**Finding the pressure that gives Hf3N2O3 (Cmcm) a target density**

At which pressure does the density of Hf3N2O3 (Cmcm) come to 9.22 g/cm³, within 0.02 g/cm³? To answer this, PBE calculations are run in VASP at several settings. The set of settings for which runs can be carried out is fixed to 0, 2, 4, 6 and 8 GPa.

The first run, at 0 GPa, gives 9.02 g/cm³.
So far the value is too low. It is known that pressure raises the density, and this points to 2 GPa as the next setting. The run there returns 9.12 g/cm³.
From the last two runs, a linear estimate puts the target at about 4.0 GPa. The run is made at 4 GPa, the nearest available setting, and gives 9.21 g/cm³.
This value matches 9.22 g/cm³ within the tolerance, which ends the search.